**Adjusting the biaxial strain in the (0001) plane to reach a set density in WS2 (P6_3/mmc)**

The aim was to find the biaxial strain in the (0001) plane for which WS2 (P6_3/mmc) has a density of 8.02 g/cm³, to a tolerance of 0.03 g/cm³. Calculations were carried out with PBE+D3(BJ) in GPAW. Runs are available at -2, -1, 0, +1 and +2 % and at no other settings.

The first run was performed at 0 % and gave 7.89 g/cm³.

It is known that stretching a crystal usually lowers its density. With the current value too low, the search moved to -1 %, where the result was 8.02 g/cm³. The result is within the tolerance, and no further runs were needed. In total the search took two runs.